At which biaxial strain in the (0001) plane does the minimum direct gap of RbBrO3 (R3m) reach 3.730 eV, within 0.006 eV? Calculations with PBEsol in VASP answer this. No settings other than -1, -0.5, 0, +0.5 and +1 % are available for runs.

Starting at 0 % gives 3.702 eV. This is too low, and one run does not show which way to go. A second run at −0.5 % gives 3.676 eV.

Taking the last two runs as a straight line, the target falls at about +0.54 %. The closest setting available, +0.5 %, yields 3.731 eV. The result is within the tolerance, and the search stops.